## Finding the biaxial strain in its plane that gives Sn2TeS (single layer) a chosen electron affinity

The aim is to find the biaxial strain in its plane at which the electron affinity of Sn2TeS (single layer) reaches 3.365 eV, within 0.008 eV. Calculations with HSE06@PBE in GPAW answer this. The crystal structures had been relaxed with PBE before these calculations. Only the settings 0, +1, +2 and +4 % are accessible in the calculations.

The first run, at 0 %, gives 3.341 eV. The first run was made at an extreme setting. Its result was too low. This left only the settings on one side as candidates. The next choice was +1 %, which gave 3.367 eV. This result lies within the tolerance, so the search ends here.